Here the biaxial strain in the (001) plane is varied until the strain normal to the plane of MnCo7 (P4/mmm) lies within 0.200 % of -1.305 %. Every run uses PET-OMat-S and the program UPET 0.3.1. The settings at which a run can be made are -2.4, -1.2, +1.2 and +2.4 %, and none besides.

A first calculation at -2.4 % yields 1.362 %.

Our value is too high at this stage. Since a crystal that is stretched in a plane usually gets thinner across it, the next setting to try is +1.2 %, and it gives -1.278 %.

The value is now close enough to -1.305 %, and no further runs are needed.